Question: for which biaxial strain in the (110) plane is the maximum zone-centre phonon frequency without LO shift of GaSb (zinc blende) equal to 219.69 cm⁻¹, within 0.40 cm⁻¹? I settle it with calculations at the LDA level in VASP. Only the following settings can be computed: 0, +0.8, +1.6 and +2.4 %.

Starting at 0 %, I get 227.74 cm⁻¹. Starting from the extreme setting gave a value that is too high, so I move inward to +0.8 %. The result is 223.19 cm⁻¹.

A linear estimate from the last two runs puts the target at about +1.42 %. I use the nearest setting, +1.6 %, and obtain 221.82 cm⁻¹. From the last two points, a straight line gives roughly +2.84 %. The closest setting I can use is +2.4 %, and it gives 219.70 cm⁻¹. I am now within the tolerance of the target and stop after four runs.

I collect all of these runs in the following table, in the order in which I made them.

| strain (%) | max. phonon at Γ, no LO shift (cm⁻¹) |
|---|---|
| 0 | 227.74 |
| 0.8 | 223.19 |
| 1.6 | 221.82 |
| 2.4 | 219.70 |